The task is to find a crystal with an isotopically pure lattice thermal conductivity at 300 K of 12.98 W/(m K), within 3.00 W/(m K), among 16 crystals that contain tellurium. Calculations run one by one with PBEsol in VASP 6.6.1.

The following table gives the Debye temperature of each candidate. All values come from earlier calculations.

```json
[
  {"candidate": "KLiZnTe2 (I-4m2)", "elastic Debye temperature (K)": 175.06},
  {"candidate": "Mg2Cd2TeS3 (R3m)", "elastic Debye temperature (K)": 227.92},
  {"candidate": "BeTe (wurtzite)", "elastic Debye temperature (K)": 329.76},
  {"candidate": "Hg4TeS3 (P-43m)", "elastic Debye temperature (K)": 148.82},
  {"candidate": "Cd2TeS (P-4m2)", "elastic Debye temperature (K)": 179.68},
  {"candidate": "TlBiTe2 (R-3m)", "elastic Debye temperature (K)": 163.19},
  {"candidate": "MgZn2Te3 (I-4m2)", "elastic Debye temperature (K)": 206.42},
  {"candidate": "Cd3TeSeS (Imm2)", "elastic Debye temperature (K)": 180.74},
  {"candidate": "Cd3TeS2 (P3m1)", "elastic Debye temperature (K)": 187.57},
  {"candidate": "Mg2Zn2TeS3 (P3m1)", "elastic Debye temperature (K)": 275.42},
  {"candidate": "TlAgHg2Te4 (I-42m)", "elastic Debye temperature (K)": 138.48},
  {"candidate": "MgZn3Te4 (P-43m)", "elastic Debye temperature (K)": 208.04},
  {"candidate": "Be4Te3Se (P-4m2)", "elastic Debye temperature (K)": 352.46},
  {"candidate": "CdHgTeSe (Pmm2)", "elastic Debye temperature (K)": 151.77},
  {"candidate": "CdPb2Te2S (P-3m1)", "elastic Debye temperature (K)": 179.19},
  {"candidate": "Zn4Te3S (P-43m)", "elastic Debye temperature (K)": 244.72}
]
```

The search relies on earlier results for crystals that contain tellurium. In these, the isotopically pure lattice thermal conductivity at 300 K is mostly higher where the Debye temperature is higher.

1. Starting candidate: BeTe, with 132.09 W/(m K).
2. Too high. So the next pick has a lower Debye temperature. TlAgHg2Te4, with 138.48 K, gives 1.63 W/(m K).
3. By a straight line through the last two points, the target lies at a Debye temperature of about 155.12 K. The next pick is CdHgTeSe (151.77 K), which gives 1.38 W/(m K).
4. The rule of thumb fails for CdHgTeSe. Other factors besides the Debye temperature matter. The search continues. To bring the result up, a candidate with a higher Debye temperature is needed. The next calculation is for KLiZnTe2, with a Debye temperature of 175.06 K, and gives 1.09 W/(m K).
5. Unexpected: KLiZnTe2 ends up further from the target. The Debye temperature is not the whole story. The search continues. Since the value is too low, the next candidate should have a higher Debye temperature. We choose Cd3TeS2 (187.57 K), which gives 4.67 W/(m K).
6. That is too low. Next comes a crystal with a higher Debye temperature: MgZn3Te4, at 208.04 K. It gives 11.28 W/(m K).

Target met by MgZn3Te4: 11.28 W/(m K). Runs made: six runs.